How the biaxial strain in the (0001) plane sets the mean nearest-neighbour distance of Cd2AsCl (P3m1)

This section asks which biaxial strain in the (0001) plane gives Cd2AsCl (P3m1) a mean nearest-neighbour distance of 2.6187 Å, within 0.0003 Å. Each run is a CHGNet 0.3.0 calculation in the chgnet package. We can run calculations at -3.6, -2.4, -1.2 and 0 %, and at no other settings.

Our first run is at 0 % and gives 2.6313 Å. It is well established that stretching a crystal usually moves its atoms apart. With the current value too high, the sensible next choice is -2.4 %, and it yields 2.6188 Å. With 2.6188 Å at -2.4 %, the target of 2.6187 Å is reached, after two runs.